We calculate the longitudinal speed of sound of 10 crystals that contain niobium one by one with PET-OMat-S in UPET 0.3.1 until one reaches 7.97 km/s within 0.08 km/s.

The candidates and their mean nearest-neighbour distances, known from earlier calculations, appear in the table.

```
candidate          mean nearest-neighbour distance (Å)
TaNb2V3N6 (P-6)                                 1.9941
Hf2NbMoN4 (P3m1)                                2.2448
ZrTa2Nb2WN6 (P-6)                               2.0881
NbCr2WN2 (P4mm)                                 2.0728
NbW6 (C2/m)                                     2.7472
Nb2Ru3N5 (R-3m)                                 2.1338
NbCo4W (F-43m)                                  2.4891
Ta3NbC4 (Pm-3m)                                 2.2423
HfNb2CN2 (P-3m1)                                2.2103
NbSi2 (P6_222)                                  2.5927
```

The choice follows a trend from earlier results for crystals that contain niobium: where the mean nearest-neighbour distance is larger, the longitudinal speed of sound is mostly lower. First we calculate NbW6 and obtain 5.04 km/s. We are below the target and move to a smaller mean nearest-neighbour distance: NbCr2WN2, at 2.0728 Å, yields 6.87 km/s. The result is too low, so we move to a crystal with a smaller mean nearest-neighbour distance: TaNb2V3N6, with 1.9941 Å. It gives 7.98 km/s. This is the crystal in question, and the search ends after three runs.